### Target maximum instantaneous d-shell moment among crystals of two elements

Which of 10 crystals of two elements has a maximum instantaneous d-shell moment of 3.1 μB, within 0.1 μB? I calculate the maximum instantaneous d-shell moment with PBEsol+DMFT in w2dynamics, one candidate at a time. All structures come from an earlier relaxation with r2SCAN. DMFT describes the paramagnet at 600 K. Earlier calculations provide the maximum lasting d-shell moment for each candidate, as follows.

```
candidate  structure  max. lasting moment of a d shell (μB)
Ni2W            Cmcm                                   0.03
VCu8          I4/mmm                                   2.78
In2Ru           Fddd                                   0.05
Al3Ni2         P-3m1                                   0.02
TiAl3           Pmmm                                   0.17
Ta3Rh          Pm-3n                                   0.03
RuPb2         P4/mmm                                   0.23
V3Mo2           R-3m                                   0.17
CrIr          P4/mmm                                   0.56
Nb2N           P-31m                                   0.02
```

My choice was guided by earlier results for crystals of two elements. In these, a larger maximum lasting d-shell moment mostly comes with a larger maximum instantaneous d-shell moment. RuPb2 comes first, and its maximum instantaneous d-shell moment is 1.5 μB. Too low, so next comes VCu8 with a larger maximum lasting d-shell moment of 2.78 μB, giving 3.1 μB. This is the crystal I was looking for.